This search targets a change in volume per atom of 1.062 % (within 0.100 %) among 15 point defects in crystals that contain gallium. I calculate candidates one by one with PBE+D3(BJ) in the unnamed plane-wave code. Earlier calculations give the distance to the site's neighbours for each candidate, as summarised below.

| candidate | crystal structure | defect | mean distance to neighbours (Å) |
|---|---|---|---|
| GaIn2Se3 | P1 | Sn-doped, cell of 36 atoms | 2.7480 |
| GaInTeSe | R3m | I-doped, cell of 28 atoms | 2.8467 |
| Ga3InS4 | P3m1 | Cd-doped, cell of 32 atoms | 2.5209 |
| GaSe | R3m | Bi-doped, +2% biaxial strain in the (0001) plane, cell of 28 atoms | 2.6843 |
| Al2Ga2Se3S | P3m1 | Cl-doped, cell of 48 atoms | 2.5411 |
| Ga3In3Te4Se2 | Cm | As-doped, cell of 36 atoms | 2.5652 |
| Ga2TeSe | P3m1 | 25% As | 2.4515 |
| GaIn3Se2S2 | P3m1 | P-doped, cell of 32 atoms | 2.5099 |
| Ga4TeSe3 | P3m1 | 16.7% Cl | 2.6861 |
| Ga4Te3Se | P3m1 | Bi-doped, cell of 32 atoms | 2.7020 |
| Ga3TlGe4Te4 | Cm | Sn-doped, cell of 24 atoms | 2.8006 |
| Ga2GeSe | R3m | Zn-doped, cell of 64 atoms | 2.4314 |
| Ga8Te2Se3S3 | P3m1 | Ge-doped, cell of 48 atoms | 2.6280 |
| Ga3InSe2S2 | P3m1 | Sn-doped, cell of 32 atoms | 2.6185 |
| GaInSe2 | Pm | Cd-doped, cell of 32 atoms | 2.6626 |

In earlier results for point defects in crystals that contain gallium, candidates with a larger distance to the site's neighbours mostly showed a larger change in volume per atom. I choose the next candidate accordingly.

1. I start with Sn-doped Ga3TlGe4Te4, whose change in volume per atom comes out as 1.862 %.
2. With the result above the target, I move to Bi-doped Ga4Te3Se, whose distance to the site's neighbours of 2.7020 Å is smaller. The calculation gives 1.140 %.

I therefore take this crystal as the one I was looking for, since its result meets the target within the tolerance. In total I made two runs.